Screening crystals of space group C2 for a target maximum zone-centre phonon frequency without LO shift

The question is which of 9 crystals of space group C2 has a maximum zone-centre phonon frequency without LO shift of 917.6 cm⁻¹, within 20.0 cm⁻¹. I calculate the maximum zone-centre phonon frequency without LO shift for one candidate at a time with PET-OMAD-S in UPET.

Known beforehand is the mean atomic mass of each candidate, as listed here:

<table>
<tr><th>candidate</th><th>mean atomic mass (u)</th></tr>
<tr><td>AlIn3Sb2As2</td><td>95.60</td></tr>
<tr><td>Cd6TeSe3S2</td><td>91.92</td></tr>
<tr><td>GeSeS</td><td>61.22</td></tr>
<tr><td>ScInN2</td><td>46.95</td></tr>
<tr><td>Si3Ge3N8</td><td>29.59</td></tr>
<tr><td>Ge9Pb</td><td>86.09</td></tr>
<tr><td>Sc6AlGaN8</td><td>29.91</td></tr>
<tr><td>YSc6GaN8</td><td>33.78</td></tr>
<tr><td>TiMoSi2Ge2</td><td>57.54</td></tr>
</table>

I guide the choice by a trend seen in earlier results for crystals of space group C2: those with a higher mean atomic mass mostly have a lower maximum zone-centre phonon frequency without LO shift. I start with GeSeS. Its maximum zone-centre phonon frequency without LO shift comes out as 327.8 cm⁻¹. Since the result falls short of the target, I choose Sc6AlGaN8, with a lower mean atomic mass of 29.91 u. It yields 669.1 cm⁻¹. Too low. The next candidate has a lower mean atomic mass: Si3Ge3N8 (29.59 u). The result is 906.8 cm⁻¹. With this crystal the target is met, and I end the search after three runs.